To find out which biaxial strain in the (110) plane gives Ba2HfTiO6 (P4/mmm) a volume per atom of 13.07 Å³, within 0.03 Å³, we carry out a series of PBEsol calculations in Quantum ESPRESSO. Calculations are available only at the following settings: -3.6, -2.4, -1.2 and 0 %.

Starting at -3.6 %, the result is 12.84 Å³. The value so far is too low. Since stretching a crystal usually gives it more volume, the next setting to try is -2.4 %, which gives 13.05 Å³. With 13.05 Å³ at -2.4 %, the target of 13.07 Å³ is met, and the search ends after two runs.